Sought: a crystal among 11 crystals of three elements whose volume per atom is 24.37 Å³, within 0.50 Å³. The volume per atom is obtained with rev-vdW-DF2 in VASP 6.6.1, for one candidate at a time.

Known values of the mean atomic mass for the candidates are given in the following table.

| candidate | mean atomic mass (u) |
|---|---|
| GePbSe3 (R3m) | 103.35 |
| Si3SnO8 (C2/m) | 27.58 |
| Ga2Te2Se (R3m) | 94.72 |
| PdSeS (P2_1/c) | 72.48 |
| GePb3C2 (P6_3mc) | 119.71 |
| ReWTe4 (Cm) | 146.74 |
| MoSnS4 (C2/m) | 57.15 |
| Sc2TeSe (P3m1) | 74.12 |
| SiGeP2 (R3m) | 40.67 |
| GeSnC (P-3m1) | 67.78 |
| BaTiO3 (P4mm) | 46.64 |

In the earlier results for crystals of three elements, the volume per atom was mostly larger for crystals whose mean atomic mass is higher. This trend guided the order in which candidates were examined.

GeSnC is calculated first. A volume per atom of 18.67 Å³ is obtained.

With the result too low, GePbSe3 is taken next, as its mean atomic mass of 103.35 u is higher. It gives 24.74 Å³.

The target of 24.37 Å³ is matched within the tolerance by this crystal, and the search was closed after two runs.